# The biaxial strain in the (0001) plane at which AlN (wurtzite) reaches a given minimum optical phonon frequency

The task here is to find the biaxial strain in the (0001) plane at which the minimum optical phonon frequency of AlN (wurtzite) comes to 232 cm⁻¹, within 1 cm⁻¹. We answer it by calculation with PBE in Quantum ESPRESSO 7.5. Calculations are available only at the following settings: -2, -1, 0, +1 and +2 %.

The search starts at 0 %, where the calculation gives 236 cm⁻¹. The value is too high. Since one run alone does not show which way to go, we make a second at +1 %, which gives 239 cm⁻¹. The last two runs, joined by a straight line, point to roughly −1.3 %. At −1 %, the nearest available setting, the result is 232 cm⁻¹. This lies within the tolerance of the target, so the search ends after three runs.

The table below lists every run described above, in the order in which it was made.

```
strain (%),min. optical phonon at Γ (cm⁻¹)
0,236
1,239
-1,232
```